# Locating the pressure at which BN (R3m) attains a given maximum zone-centre phonon frequency without LO shift

The pressure at which the maximum zone-centre phonon frequency without LO shift of BN (R3m) attains 1418.53 cm⁻¹, within 0.90 cm⁻¹, was located by means of LDA calculations in SIESTA 5.4.2. Runs are available at 0, 1.5, 3 and 4.5 GPa and at no other settings.

The first run was performed at 1.5 GPa and gave 1424.11 cm⁻¹. The result lies above the target. To establish the trend, a second point was calculated at 4.5 GPa, giving 1435.43 cm⁻¹.

From a linear estimate through the last two runs, the target should be reached at roughly 0.0 GPa. At 0 GPa, the closest accessible setting, the value was 1418.04 cm⁻¹. The result is within the tolerance, and no further runs were needed. In total the search took three runs.